Controlling the band gap of AlN (wurtzite) with the strain along [11-20] under uniaxial stress

The question here is at which strain along [11-20] under uniaxial stress the band gap of AlN (wurtzite) comes to 4.532 eV, to within 0.010 eV. Calculations with LDA in SIESTA 5.4.2 are used to find it. For this question, results are available only for -1, 0, +1 and +2 %.

A first run at 0 % gives a value of 4.611 eV. That lies above the target. To see which direction helps, we add a run at -1 %, and obtain 4.689 eV. Fitting a straight line to the last two points, we expect the target at roughly +1.0 %. The closest available choice, +1 %, yields 4.531 eV. With this, the target of 4.532 eV is met within the tolerance, and we stop.